**WMo3N4 (Fmm2): finding the strain along [010] under uniaxial stress that gives the wanted uniaxial stress**

This page records a search for the strain along [010] under uniaxial stress that brings the uniaxial stress of WMo3N4 (Fmm2) to -3.5 GPa (tolerance 0.6 GPa), using PET-MAD-S 1.6 in UPET 0.3.1. The only settings available for runs are -1.6, -0.8, +0.8 and +1.6 %.

First run: +1.6 %, result 5.0 GPa. The result so far is too high. Since more stretching needs more tensile stress, I moved to -0.8 %, which gives -3.2 GPa. The target of -3.5 GPa is met within the tolerance, and the search stops.